Matching a target volume per atom within crystals of three elements

The search looks among 11 crystals of three elements for one with a volume per atom of 15.035 Å³, to within 0.800 Å³. Candidates are calculated one after the other with PET-OMat-S in UPET. Below, each candidate is listed with its mean atomic mass, which is known beforehand.

| candidate | mean atomic mass (u) |
|---|---|
| V4Mn4N (Imm2) | 48.6 |
| NbVN2 (P3m1) | 43.0 |
| Al5Co3Rh2 (P-6m2) | 51.8 |
| ScBiN2 (C2/m) | 70.5 |
| HfAlB4 (Pmmm) | 41.5 |
| Al2CoCu (P-6m2) | 44.1 |
| GeSn4Te5 (I4) | 118.5 |
| LiDyPd4 (F-43m) | 99.2 |
| NiRhPb4 (I422) | 165.1 |
| RbRu2O6 (Fd-3m) | 42.6 |
| Cd5TeSe4 (I-4m2) | 100.6 |

Earlier results for crystals of three elements show that those with a higher mean atomic mass mostly have a larger volume per atom. This guides the choice of the next candidate.

1. For the first candidate, GeSn4Te5, the result is 32.129 Å³.
2. The result is above the target. The next candidate, RbRu2O6, has a lower mean atomic mass of 42.6 u and gives 14.565 Å³.

This is the crystal the search was looking for, found after two runs.